We want to find the biaxial strain in the (0001) plane at which AlCuAsCl (R3m) has a density of 3.851 g/cm³, to within 0.010 g/cm³. The calculations use PBEsol in GPAW 26.7.0. In this set of calculations, runs are possible at -2.4, -1.2, 0, +1.2 and +2.4 % and nowhere in between.

We start at -1.2 % and get 3.983 g/cm³. We are too high at the moment. Recall that stretching a crystal usually lowers its density. Following that, we try 0 % next, which gives 3.921 g/cm³. A linear estimate from the last two points puts the target near +1.4 %, so we run at +1.2 %, the closest setting, and get 3.858 g/cm³. That meets the target, so we stop after three runs.